A wanted mean nearest-neighbour distance for FeCoB2 (Pmn2_1) by adjusting the shear strain between [001] and [100]

Calculations with MACE-MPA-0 in MACE are used to find the shear strain between [001] and [100] at which the mean nearest-neighbour distance of FeCoB2 (Pmn2_1) equals 1.9417 Å within 0.0010 Å. Runs are restricted to 0, +1.2, +2.4 and +3.6 %, and the search is confined to these settings.

Starting at +2.4 %, the result is 1.9455 Å.

Too high, but the direction is not yet clear from a single run. A second run at +1.2 % gives 1.9503 Å.

The last two runs, joined by a straight line, point to about +3.4 %. At +3.6 %, the nearest available setting, the result is 1.9390 Å.

Between the adjacent settings +2.4 % and +3.6 % the result crosses 1.9417 Å, but neither lands within the tolerance, so no available setting fits. The nearest result is 1.9390 Å, from +3.6 %. A straight line through both results meets the target at roughly +3.1 %.